The task is to find, among 17 crystals that contain tantalum, one whose formation energy is -0.50 eV/atom, within 0.05 eV/atom. Candidates are calculated one after another with r2SCAN+SOC in the unnamed plane-wave code. We start from the mean nearest-neighbour distance of each candidate, known from earlier calculations:

| candidate | mean nearest-neighbour distance (Å) |
|---|---|
| Ta8W (I4/mmm) | 2.819 |
| TaNb4C2N3 (P-6m2) | 2.224 |
| TiTa2Ru3 (P4/mmm) | 2.694 |
| TaVN2 (P-6) | 1.980 |
| TaPt4 (I4/m) | 2.771 |
| Ta2GaMo (Heusler) | 2.779 |
| Ti2TaC3 (Immm) | 2.177 |
| Ta2NbVN4 (Pmm2) | 2.171 |
| Ta3MoC4 (Pmmm) | 2.205 |
| Ti2TaPd3Ge3 (Amm2) | 2.550 |
| Ta3AgPtW3 (Pmmm) | 2.771 |
| Ti3TaC4 (P-43m) | 2.053 |
| TaMoN2 (P6_3/mmc) | 2.192 |
| TiTaC2 (P-6m2) | 2.109 |
| Ti3TaAl2N2 (P3m1) | 2.273 |
| YTaN2 (P6_3/mmc) | 2.269 |
| Ta3SiGe4 (P-43m) | 2.456 |

The choice is guided by earlier results for crystals that contain tantalum, where a larger mean nearest-neighbour distance mostly went along with a higher formation energy. The first candidate is Ta3AgPtW3, with a formation energy of 0.07 eV/atom. The last value is too high. A smaller mean nearest-neighbour distance points to Ti2TaPd3Ge3, at 2.550 Å, which gives -0.60 eV/atom. Because the result is too low, TiTa2Ru3 is calculated next. Its mean nearest-neighbour distance of 2.694 Å is larger, and it yields -0.52 eV/atom. The result is close enough to -0.50 eV/atom, so we have found the crystal we were after.